Setting the biaxial strain in the (0001) plane to obtain a target in-plane stress for Ga5In2P7 (R3m)

The task is to find the biaxial strain in the (0001) plane at which Ga5In2P7 (R3m) has an in-plane stress of 1.76 GPa, to within 0.20 GPa, using calculations with PET-OMat-S in UPET 0.3.1. Keep in mind that runs are available only at -1.5, -0.75, +0.75 and +1.5 %, so the answer has to be one of these values.

A first run at -1.5 % gives a value of -2.46 GPa. Our current result is too low, and we know that more stretching needs more tensile stress. This tells us which side of the range to search, and the next run, with +0.75 %, gives 1.10 GPa. A straight line through the last two runs reaches the target at about +1.17 %. The nearest available setting is +1.5 %, and it gives 2.15 GPa. Although the target of 1.76 GPa lies between the results for +0.75 % and +1.5 %, which are neighbours among the available settings, neither result is close enough to count. The best we can report is +1.5 %, giving 2.15 GPa. Interpolating linearly between the two results suggests that the target would be reached at about +1.22 %.